The question considered here is which of 14 crystals that contain hafnium reaches a band gap of 1.19 eV to within 0.07 eV. Calculations in the unnamed plane-wave code with HSE06 address it, candidate by candidate. Structural relaxation had been carried out beforehand with rVV10, and the resulting structures were used without further change. The following table lists the known mean atomic mass of each candidate.

| candidate | structure | mean atomic mass (u) |
|---|---|---|
| Hf3WTe3Se5 | P3m1 | 124.75 |
| HfSeS | Cm | 96.51 |
| HfSnTe2Se2 | P2/m | 118.39 |
| HfSnSeS3 | P3m1 | 78.73 |
| HfTiGe2Te8 | Cm | 116.03 |
| ZrHf3S8 | P-3m1 | 73.60 |
| Hf3MoS8 | P-3m1 | 73.99 |
| Hf3SnS8 | P-3m1 | 75.89 |
| HfGe3Sn2O9 | P4mm | 51.85 |
| HfWTe2S2 | P3m1 | 113.61 |
| Hf3WTe4S4 | P3m1 | 113.16 |
| Hf3TiS8 | P-3m1 | 69.98 |
| HfPtTe2Se2 | P2/m | 131.12 |
| HfSe2 | CdI2 type | 112.14 |

The choice of candidates draws on earlier results for crystals that contain hafnium, which indicate that a higher mean atomic mass mostly goes together with a smaller band gap.

The search begins with HfSnTe2Se2, for which the calculation gives 0.00 eV. The result is below the target, which points to a crystal with a lower mean atomic mass. For Hf3SnS8, with a mean atomic mass of 75.89 u, the value obtained is 1.75 eV. A linear estimate from the last two results puts the target near a mean atomic mass of 89.49 u. The closest remaining candidate is HfSeS (96.51 u), which yields 1.48 eV. A straight line through the last two results places the target at a mean atomic mass of about 118.66 u. Of the remaining candidates, HfTiGe2Te8 comes nearest, with 116.03 u, and it gives 0.68 eV. Drawing a straight line through the two most recent results, the target corresponds to a mean atomic mass of roughly 103.59 u. Among the candidates left, HfSe2, with 112.14 u, lies closest, and its calculation gives 1.15 eV. The result matches the target of 1.19 eV within the tolerance, so this crystal is identified as the one sought.